Matching a required mean nearest-neighbour distance within a set of crystals of four elements

This search targets a mean nearest-neighbour distance of 2.1385 Å (within 0.0200 Å) among 11 crystals of four elements. I calculate candidates one by one with PBEsol in VASP.

For guidance, the table below gives the known mean atomic mass of each candidate.

```json
[
  {"candidate": "Ba3Hf2TiO9", "structure": "P-3m1", "mean atomic mass (u)": 64.06},
  {"candidate": "AlCd2AgS4", "structure": "Pmn2_1", "mean atomic mass (u)": 60.99},
  {"candidate": "ZrTaVN3", "structure": "P-6", "mean atomic mass (u)": 60.86},
  {"candidate": "HfTaVSi6", "structure": "P2", "mean atomic mass (u)": 64.32},
  {"candidate": "Ga2In4As5P", "structure": "P3m1", "mean atomic mass (u)": 83.69},
  {"candidate": "ZnCoSeO", "structure": "P3m1", "mean atomic mass (u)": 54.82},
  {"candidate": "HfTiTa2O8", "structure": "I4/mmm", "mean atomic mass (u)": 59.69},
  {"candidate": "Ca3NbAlO7", "structure": "I4mm", "mean atomic mass (u)": 29.34},
  {"candidate": "TaNbMoC2", "structure": "R3m", "mean atomic mass (u)": 78.77},
  {"candidate": "CsSc2AsC", "structure": "P4mm", "mean atomic mass (u)": 61.95},
  {"candidate": "Ge4TeSe2S", "structure": "P4/mmm", "mean atomic mass (u)": 76.02}
]
```

Since earlier results for crystals of four elements mostly pair a higher mean atomic mass with a larger mean nearest-neighbour distance, I use the mean atomic mass to pick which candidate to try. For the first candidate, CsSc2AsC, the calculation gives 2.5644 Å. Since the value is too high, the next candidate should have a lower mean atomic mass. I take Ca3NbAlO7 (29.34 u), which yields 2.0063 Å. With the result below the target, I move to ZnCoSeO, whose mean atomic mass of 54.82 u is higher. The calculation gives 2.0644 Å. Too low. A crystal with a higher mean atomic mass comes next, namely HfTiTa2O8 at 59.69 u, which gives 2.1276 Å. The value agrees with 2.1385 Å within the tolerance, so this crystal is the answer to the search.